Which of 10 films with (11-20) faces has a surface energy of 1.8 J/m², within 0.1 J/m²? We calculate the surface energy one candidate at a time with MACE-MPA-0+D3(BJ) in MACE. Earlier calculations give the mean nearest-neighbour distance for each candidate, as the table lists.

```
candidate,crystal structure,film,mean nearest-neighbour distance (Å)
ZrZnO3(11-20),R3c,5.3 Å,1.972
InAs(11-20),wurtzite,8.7 Å,2.635
CdSnO3(11-20),R-3,8.2 Å,2.082
ScInO3(11-20),P3m1,10.1 Å,2.073
ScAlGaN3(11-20),P3m1,8.1 Å,1.909
Ga4CdSb4S(11-20),R3m,6.4 Å,2.551
ZnTe(11-20),wurtzite,6.5 Å,2.610
MgS2(11-20),R-3m,7.9 Å,2.233
GaAlN2(11-20),P3m1,9.4 Å,1.870
YScAl2N4(11-20),R-3m,7.8 Å,2.029
```

The search relies on earlier results for films with (11-20) faces, in which a larger mean nearest-neighbour distance mostly comes with a lower surface energy. First we calculate ZnTe(11-20) and obtain 0.4 J/m². We are below the target and move to a smaller mean nearest-neighbour distance: ScInO3(11-20), at 2.073 Å, yields 1.7 J/m². The result identifies this crystal as the one sought, which completes the search.